Goal: find, among 13 crystals that contain nickel, a crystal whose formation energy is within 0.020 eV/atom of −0.390 eV/atom. The formation energy of each candidate is calculated separately with r2SCAN in the unnamed plane-wave code.

The mean atomic mass of each candidate, known beforehand, is listed here.

```
candidate          mean atomic mass (u)
NiCu2Hg (P4/mmm)                     97
Al3NiCuPt (P4mm)                     66
ZnNiSe2 (R-3m)                       71
NiCuPd4Sn2 (Pmmm)                    98
NiIrRu2Si8 (R3m)                     56
FeNi3Si8 (Cmmm)                      38
Ni2Mo (Immm)                         71
Al3NiCuPt (Amm2)                     66
Co2NiPt5 (I4/mmm)                   144
MnNi4Ge3 (Im-3m)                     63
TiAl3Ni2 (P-3m1)                     41
MgNiO3 (R-3)                         26
Al2Ni5Cu (I4/mmm)                    51
```

For crystals that contain nickel, earlier results indicate that the formation energy is mostly higher where the mean atomic mass is higher. The choice of candidates follows this trend.

The search begins with NiIrRu2Si8, which gives −0.362 eV/atom. Since the value is above the target, the next candidate has a lower mean atomic mass: Al2Ni5Cu at 51 u, giving −0.397 eV/atom. This is the crystal the search was looking for.